PBEsol calculations in VASP, one candidate at a time, are used to find which of 13 crystals that contain beryllium reaches an effective electron mass of 0.086 mₑ within 0.010 mₑ.

Previously calculated band gaps of the candidates are given below.

```json
[
  {"candidate": "Zn2BeHgTe4 (I-42m)", "band gap (eV)": 0.983},
  {"candidate": "BeCd2HgS4 (Pmm2)", "band gap (eV)": 0.889},
  {"candidate": "ZnBeS2 (P6_3mc)", "band gap (eV)": 2.707},
  {"candidate": "BeSiN2 (I-42d)", "band gap (eV)": 3.413},
  {"candidate": "BeCd3Se2S2 (Cmm2)", "band gap (eV)": 1.259},
  {"candidate": "MgZn2Be2O5 (Cm)", "band gap (eV)": 2.273},
  {"candidate": "Mg2BeCd2Te5 (R3m)", "band gap (eV)": 1.412},
  {"candidate": "ZnBeCdSe3 (P3m1)", "band gap (eV)": 1.066},
  {"candidate": "MgBeO2 (P3m1)", "band gap (eV)": 4.492},
  {"candidate": "BeHg3S4 (P-43m)", "band gap (eV)": 0.386},
  {"candidate": "Zn3Be2SeS4 (R3m)", "band gap (eV)": 2.708},
  {"candidate": "Zn3BeS4 (P3m1)", "band gap (eV)": 2.573},
  {"candidate": "Be3Cd3SeS5 (Cm)", "band gap (eV)": 1.813}
]
```

Guided by earlier results, in which crystals that contain beryllium with a larger band gap mostly show a larger effective electron mass, the search proceeds accordingly. First, ZnBeS2 is calculated: 0.399 mₑ. This is too high, so a crystal with a smaller band gap follows: BeHg3S4 (0.386 eV), giving 0.080 mₑ. This crystal is the one sought, and the search ends.